### A search over pressure for a target Grüneisen parameter in NaF (rock salt)

At which pressure does NaF (rock salt) reach a Grüneisen parameter of 1.42, within 0.01? We determine this by PBEsol calculations with Quantum ESPRESSO. The runs can only be carried out at the following settings: 0, 1.5, 3, 4.5 and 6 GPa.

At 3 GPa, the first calculation gives 1.47. This is too high, and one point alone does not tell us which way to move. The second run, at 1.5 GPa, gives 1.51. The last two runs, joined by a straight line, point to roughly 4.9 GPa. At 4.5 GPa, the nearest setting available, the result is 1.42. This lies within the tolerance around the target of 1.42, so the search ends after three runs.